Which of 10 crystals of space group R3 that contain oxygen has a band gap of 3.31 eV within 0.06 eV? To answer this, the band gap was calculated candidate by candidate using PBEsol+U in SIESTA 5.4.2. All crystal structures were relaxed beforehand with PBE.

Known values of the mean atomic mass for the candidates are as follows.

| candidate | mean atomic mass (u) |
|---|---|
| Li2WSnO6 | 41 |
| Li2TiWO6 | 34 |
| Ti2MnZnO6 | 31 |
| Li2ZrWO6 | 38 |
| Mg2HfSiO6 | 35 |
| TiBe2GeO6 | 23 |
| Mg2TiSiO6 | 22 |
| Ca2TiGeO6 | 30 |
| TiCd2GeO6 | 44 |
| Mg2TiGeO6 | 27 |

Within crystals of space group R3 that contain oxygen, earlier results link a higher mean atomic mass to a smaller band gap in most cases. The candidates were chosen on this basis. First, Mg2TiGeO6 was calculated. The result is 3.39 eV. The value lies above the target. Ca2TiGeO6, whose mean atomic mass is higher at 30 u, was calculated next and gives 3.34 eV. This crystal meets the criterion, and the search stops here.